**Search for a target minimum direct gap among crystals of space group R-3m**

Which of 14 crystals of space group R-3m has a minimum direct gap of 1.76 eV, within 0.08 eV? To answer this, the minimum direct gap is calculated for one candidate at a time with rev-vdW-DF2 in VASP.

Each candidate's volume per atom, from earlier calculations, appears in the table below.

```
candidate,volume per atom (Å³)
BTe,20.7
AlSiTe,27.2
ZnI2,32.1
ZrO2,12.8
GeSnI2F2,25.1
NaBiS2,23.8
PbBi2Te4,34.7
SnS2,23.0
HgCl2,25.9
ScInN2,12.1
GeSnSb4Te8,31.9
PdPt3S8,19.8
KAsO2,14.4
Hf3Si3N8,10.8
```

Among crystals of space group R-3m, a larger volume per atom has mostly gone with a smaller minimum direct gap in earlier results. The choice of candidate follows this.

The first candidate is SnS2, with a calculated minimum direct gap of 1.04 eV.

A smaller volume per atom is needed after this low result, and PdPt3S8, at 19.8 Å³, is calculated next, giving 0.47 eV.

With PdPt3S8, the value moves away from the target despite the rule of thumb, so the volume per atom cannot be all that counts. The search proceeds. Because the last result is too low, Hf3Si3N8 is chosen next for its smaller volume per atom, 10.8 Å³. It yields 1.86 eV.

From a straight line through the two latest points, a volume per atom of about 11.4 Å³ is expected to meet the target. Next comes ScInN2, whose volume per atom of 12.1 Å³ is the closest available, with a result of 2.41 eV.

Against expectation from the volume per atom, the value for ScInN2 lies further from the target. Other factors evidently play a part, and the search continues. Because the last result is too high, KAsO2 is chosen next for its larger volume per atom, 14.4 Å³. It yields 1.75 eV.

Since its value falls within the tolerance, this crystal is the one sought.